### Tuning the mean nearest-neighbour distance of In2PBr (single layer) through the biaxial strain in its plane

For In2PBr (single layer), we look for the biaxial strain in its plane that brings the mean nearest-neighbour distance to 2.6593 Å, allowing a tolerance of 0.0009 Å. Each run is a PBEsol calculation in VASP 6.6.1. Calculations can be run only at the settings -1.2, 0, +1.2 and +2.4 %.

At 0 %, the first calculation yields 2.6475 Å. We know that stretching a crystal usually moves its atoms apart. With the current value too low, this points to +1.2 % as the next setting, and the run there gives 2.6537 Å. Fitting a straight line to the last two points, we expect the target at roughly +2.3 %. The closest available choice, +2.4 %, yields 2.6595 Å. That lies close enough to the target of 2.6593 Å, and the search is complete after three runs.

The table below lists all the runs described above, in the order in which they were carried out.

```
strain (%)  mean nearest-neighbour distance (Å)
0                                        2.6475
1.2                                      2.6537
2.4                                      2.6595
```